This search covers 11 point defects in crystals that contain scandium. The target is a defect formation energy of 2.322 eV, with a tolerance of 0.200 eV, and I calculate the candidates singly with PBEsol in VASP. The table below gives the outward shift of the neighbours of each candidate, as known from earlier calculations.

| candidate | crystal structure | defect | mean outward shift of neighbours (Å) |
|---|---|---|---|
| ScGaN2 | P3m1 | Ga-on-Sc antisite, cell of 36 atoms | -0.105 |
| YScN2 | P4/mmm | N vacancy (next to 4 Sc and 2 Y), cell of 31 atoms | 0.094 |
| YSc2InN4 | R3m | Y vacancy, cell of 31 atoms | 0.131 |
| Sc3AlN4 | Pm-3m | N vacancy (next to 6 Sc), cell of 31 atoms | 0.057 |
| Sc2BC2 | I4/mmm | Sc vacancy, cell of 24 atoms | 0.133 |
| Y3Sc2InN6 | Pmm2 | In-on-Y antisite (site 3 of 3), cell of 24 atoms | 0.003 |
| ScAl2In3N6 | P3m1 | In vacancy (site 3 of 3), cell of 35 atoms | 0.152 |
| ScAl2GaN4 | Pm | N vacancy (next to 3 Al and 1 Ga), cell of 31 atoms | 0.030 |
| LuScSi2O7 | C2 | O vacancy (site 4 of 4), cell of 32 atoms | -0.211 |
| Sc2AlIn2N5 | R3m | In vacancy (site 2 of 2), cell of 39 atoms | 0.101 |
| YScInN3 | I4mm | N vacancy (next to 4 In, 1 Sc and 1 Y), cell of 29 atoms | 0.007 |

Earlier results for point defects in crystals that contain scandium show that those with a larger outward shift of the neighbours mostly have a higher defect formation energy, and I used this to guide my choice.

First I calculated the In vacancy in Sc2AlIn2N5, and the defect formation energy is 4.460 eV. Since the result is too high, I moved to the In-on-Y antisite in Y3Sc2InN6, whose outward shift of the neighbours is smaller at 0.003 Å. The result is 3.964 eV. The value is above the target. I therefore chose the Ga-on-Sc antisite in ScGaN2, with its smaller outward shift of the neighbours of -0.105 Å, and got 2.247 eV. I therefore ended the search here, since this is the crystal I set out to find.